Calculations with PBEsol in GPAW are carried out on 9 crystals that contain carbon, one at a time, to find one with a mean nearest-neighbour distance of 2.1938 Å, within 0.0080 Å. For all candidates, the mean atomic mass is available in advance. The values are as follows.

| candidate | mean atomic mass (u) |
|---|---|
| Hf2Nb3SiCN3 (Imm2) | 72 |
| Hf3Nb3C4 (P3m1) | 86 |
| Si4Sn5C7 (P3m1) | 49 |
| WC3O8 (C2) | 29 |
| GePb2C (R3m) | 125 |
| SiSn4C3 (P3m1) | 67 |
| Ti3MoC4 (I4/mmm) | 36 |
| ZrSiSnC (Pmn2_1) | 63 |
| Hf4PtSnC4 (P3m1) | 108 |

Previous calculations on crystals that contain carbon show a tendency for the mean nearest-neighbour distance to be larger when the mean atomic mass is higher. This tendency informs the choice of the next candidate.

1. The first candidate is WC3O8, whose mean nearest-neighbour distance comes out as 1.4333 Å.
2. Being below the target, this result points to a crystal with a higher mean atomic mass. GePb2C, whose mean atomic mass is 125 u, gives 2.4082 Å.
3. A linear estimate from the two most recent results puts the target near a mean atomic mass of 104 u. The nearest remaining candidate is Hf4PtSnC4 (108 u), which yields 2.1950 Å.

This crystal is therefore the one sought, and the search ends after three runs.